This search covers 8 crystals of space group P3m1 that contain sulfur. It seeks an effective hole mass of 0.248 mₑ (tolerance 0.008 mₑ) and calculates it with PBE+D3(BJ) in ABINIT 10.8.3 for one candidate at a time.

Earlier calculations give the following minimum direct gap for the candidates.

| candidate | minimum direct gap (eV) |
|---|---|
| Al4TeSe2S | 1.23 |
| Ga4In4Se5S3 | 0.59 |
| Ga4TeSe2S | 0.34 |
| CdSiCS | 0.72 |
| In8Se5S3 | 0.45 |
| Al3Ga5S8 | 1.97 |
| Al4Se3S | 2.21 |
| Ga3InS4 | 1.27 |

The choice is guided by earlier results for crystals of space group P3m1 that contain sulfur: where the minimum direct gap is larger, the effective hole mass is mostly larger as well.

For CdSiCS, the first candidate, the result is 0.434 mₑ. The result exceeds the target, so the search moves to a smaller minimum direct gap: In8Se5S3 (0.45 eV) yields 0.155 mₑ. Joining the last two results by a straight line points to a minimum direct gap of about 0.54 eV. Among the rest, Ga4In4Se5S3, at 0.59 eV, is closest. Its result is 0.252 mₑ. This is the crystal that was sought, and the search ends.